Among 12 crystals that contain germanium, which one has a bulk modulus of 92.4 GPa, within 6.0 GPa? SevenNet-l3i5 calculations in SevenNet 0.13.0 are run for one candidate at a time.

The volume per atom of each candidate is known from earlier calculations. The table lists them.

```json
[
  {"candidate": "Ge3Sb4", "structure": "P31c", "volume per atom (Å³)": 31.9},
  {"candidate": "Mn8Ru4Si3Ge", "structure": "P-43m", "volume per atom (Å³)": 12.3},
  {"candidate": "CoPtSi2Ge2", "structure": "R-3m", "volume per atom (Å³)": 15.4},
  {"candidate": "HfGeS4", "structure": "I4_1/a", "volume per atom (Å³)": 19.7},
  {"candidate": "MgZn2Si2GeP6", "structure": "Cm", "volume per atom (Å³)": 20.8},
  {"candidate": "HgGeO3", "structure": "R32", "volume per atom (Å³)": 12.2},
  {"candidate": "Ni8Si7Ge", "structure": "R3", "volume per atom (Å³)": 11.7},
  {"candidate": "TaSi3Ge2C2", "structure": "Pm", "volume per atom (Å³)": 15.7},
  {"candidate": "NiRuSiGe", "structure": "Pm", "volume per atom (Å³)": 13.7},
  {"candidate": "HfSiGe2O8", "structure": "P2/m", "volume per atom (Å³)": 10.0},
  {"candidate": "In2CdGeO6", "structure": "P-6m2", "volume per atom (Å³)": 13.6},
  {"candidate": "Li4TaNb3Ge4O20", "structure": "Pm", "volume per atom (Å³)": 12.8}
]
```

For crystals that contain germanium, earlier results indicate that the bulk modulus is mostly lower where the volume per atom is larger. The search uses this to decide which candidate to try.

1. First candidate: MgZn2Si2GeP6, with 58.8 GPa.
2. The result is below the target. TaSi3Ge2C2 has a smaller volume per atom (15.7 Å³) and is tried next. It gives 123.0 GPa.
3. Linear estimate: a volume per atom of about 18.1 Å³. Nearest remaining candidate: HfGeS4, with 19.7 Å³. Result: 93.8 GPa.

This is the one that was looked for, with the target of 92.4 GPa met.